The aim is to find a crystal among 11 crystals of space group Amm2 whose transverse speed of sound is 2.08 km/s, accurate to 0.07 km/s. Candidates are run one at a time with PBE in the unnamed code.

The mean atomic mass of all candidates is already available, as shown in the following table.

| candidate | mean atomic mass (u) |
|---|---|
| MgZnSi4O10 | 23 |
| Sr2NbBiO6 | 57 |
| NbAlPb2O6 | 63 |
| MgZnGe4O10 | 34 |
| BaCa3Zn2N4 | 44 |
| MgZnSn4O10 | 45 |
| RbK3Ni2O4 | 38 |
| MgZnCd2S2O2 | 51 |
| Al4SbAsP2 | 46 |
| CdCu3SeS3 | 60 |
| Zn3CdSeS3 | 60 |

For crystals of space group Amm2, previous results suggest that the transverse speed of sound is usually lower when the mean atomic mass is higher. This steers the search. A first calculation, for MgZnGe4O10, yields a transverse speed of sound of 3.64 km/s. This is above the target, so we move to a crystal with a higher mean atomic mass, namely Sr2NbBiO6 (57 u), which gives 1.79 km/s. From a straight line through the last two results, the mean atomic mass we want is about 53 u. The nearest remaining candidate is MgZnCd2S2O2 (51 u), giving 2.04 km/s. That makes this the crystal we were after, and the search is complete.